This search looks for a crystal with a minimum direct gap of 3.69 eV, within 0.10 eV, among 9 crystals with the wurtzite structure. Each candidate is calculated separately with HSE06 as implemented in VASP 6.6.1.

Earlier calculations give the following values of mean nearest-neighbour distance for the candidates.

| candidate | mean nearest-neighbour distance (Å) |
|---|---|
| CdSe | 2.660 |
| CdO | 2.201 |
| MgS | 2.448 |
| MgTe | 2.795 |
| InSb | 2.831 |
| BP | 1.951 |
| MgSe | 2.573 |
| MgO | 1.971 |
| ZnO | 1.983 |

For crystals with the wurtzite structure, earlier results indicate that the minimum direct gap is mostly smaller where the mean nearest-neighbour distance is larger. This trend is used to select the next candidate.

The search begins with MgS, which gives 4.53 eV.

The result is too high. The next candidate therefore has a larger mean nearest-neighbour distance: CdSe, at 2.660 Å, which gives 1.57 eV.

A linear estimate from the last two results puts the target near a mean nearest-neighbour distance of 2.508 Å. The nearest remaining candidate is MgSe (2.573 Å), which yields 3.64 eV.

With this result the target of 3.69 eV is met within the tolerance, and the search among the crystals ends here.